Target: mean nearest-neighbour distance of 2.083 Å for SnO2 (Pa-3), within 0.001 Å. Setting to vary: pressure. Calculations with MACE-MPA-0 in MACE. Settings are limited to 0, 2, 4, 6 and 8 GPa. Other values cannot be run.

Run 1, at 0 GPa, gives 2.106 Å.

The result is too high. From physics, pressure usually brings the atoms closer together. So the search goes to 4 GPa. It gives 2.094 Å.

From a straight line through the last two results: about 7.7 GPa. Nearest setting, 8 GPa, gives 2.082 Å.

This meets the target of 2.083 Å. Done after three runs.